Finding the biaxial strain in the (001) plane that gives AlGaAsP (Pmm2) a target electronic permittivity

The aim of this search is to find the biaxial strain in the (001) plane at which the electronic permittivity of AlGaAsP (Pmm2) reaches 10.277, within 0.002. Each run is a PBEsol calculation in VASP 6.6.1. No run can be made at settings other than -3, -2, -1 and 0 %.

The search starts at 0 %, where the result is 10.389. Because the first run was made at an extreme setting and came out too high, every remaining choice lies on one side of it. The workflow therefore moves to -2 %, and this run returns 10.284. The last step helped without going far enough, so the search goes on to -3 %. There the result is 10.278. This result is within the tolerance, so the search ends here.

The table below lists every run described above, in the order in which it was made.

\begin{tabular}{lr}
\hline
strain (\%) & electronic relative permittivity \\
\hline
0 & 10.389 \\
-2 & 10.284 \\
-3 & 10.278 \\
\hline
\end{tabular}